## Determination of the biaxial strain in the (0001) plane at which Te (P3_221) attains a target band gap

The biaxial strain in the (0001) plane at which the band gap of Te (P3_221) reaches 0.23 eV, within 0.01 eV, was sought by calculations at the r2SCAN level with GPAW 26.7.0. The geometries used were obtained from a preceding relaxation with r2SCAN+D3(BJ). Only the settings -1.6, -0.8, 0, +0.8 and +1.6 % can be used for the runs.

Initially, 0 % was used, and 0.30 eV was obtained. With the value above the target and only one run available, a second point was required. At −0.8 %, 0.23 eV was obtained. The target of 0.23 eV is thus met within the tolerance, and the search is ended after two runs.